Screening of crystals that contain tin for a prescribed mean nearest-neighbour distance

Among 14 crystals that contain tin, a crystal with a mean nearest-neighbour distance of 2.7360 Å (tolerance 0.0400 Å) is sought. Each candidate is calculated separately with HSE06 in VASP.

Candidates and their known mean atomic mass:

\begin{tabular}{lr}
\hline
candidate & mean atomic mass (u) \\
\hline
Si3SnO8 (P3) & 27.58 \\
Pd3Sn (Fm-3m) & 109.49 \\
SnSiO4 (P4\_122) & 35.13 \\
Ti2SnPbO6 (I4mm) & 51.76 \\
Cu2HgSnS4 (I-42m) & 71.83 \\
MgAg2SnTe3S (Cc) & 96.70 \\
BaScNbSnO6 (R3m) & 48.99 \\
GeSn3Te4 (R3m) & 117.39 \\
ZrSnO4 (I-4m2) & 45.66 \\
Ag2HgSnTe3S (Cc) & 118.74 \\
SnSO (Imma) & 55.59 \\
Cu2ZnSnS4 (I-42m) & 54.93 \\
Na2HgSnTe2S2 (Fmm2) & 85.58 \\
SnSiO3 (R3m) & 38.96 \\
\hline
\end{tabular}

For crystals that contain tin, earlier results indicate that mean atomic mass and mean nearest-neighbour distance mostly rise together: a higher mean atomic mass goes with a larger mean nearest-neighbour distance. This relation is used to select candidates.

Starting with GeSn3Te4, the calculation yields a mean nearest-neighbour distance of 2.9377 Å.

To lower the result, MgAg2SnTe3S is chosen, whose mean atomic mass is lower (96.70 u). Its value is 2.6037 Å.

Linear estimate: target at mean atomic mass ≈ 104.90 u. Nearest remaining candidate: Pd3Sn, mean atomic mass 109.49 u. Result: 2.7537 Å.

The value lies within the tolerance around the target of 2.7360 Å, so this crystal is the one sought.